**Target transverse speed of sound among crystals of space group P4/nmm**

We want to find, among 16 crystals of space group P4/nmm, one with a transverse speed of sound of 3.5 km/s, give or take 0.1 km/s. Candidates are calculated one after another with PBEsol in GPAW. The table below lists the mean nearest-neighbour distance for each candidate, taken from earlier calculations.

```
candidate	mean nearest-neighbour distance (Å)
KMgBi	3.2012
CoAg	2.5308
KMgSb	3.1330
RbLiSe	2.9047
BaClF	2.8143
PbClF	2.6983
ZrSeO	2.4119
WSiAs	2.5578
ZrSiTe	2.7693
MoO3	1.7920
CaAgTeF	2.6219
KMgAs	2.9538
KMgP	2.8753
CsCdP	2.9686
HfSiTe	2.7466
KNaSe	3.0741
```

Previous results for crystals of space group P4/nmm point to a trend: a larger mean nearest-neighbour distance mostly comes with a lower transverse speed of sound. The search follows this trend. For CsCdP, the first candidate, the calculated transverse speed of sound is 1.8 km/s. This is below the target, so we move to a crystal with a smaller mean nearest-neighbour distance, namely MoO3 (1.7920 Å), which gives 4.1 km/s. Since the value is too high, a crystal with a larger mean nearest-neighbour distance comes next. That is ZrSeO, at 2.4119 Å, and it yields 3.5 km/s. This is the crystal in question, found after three runs.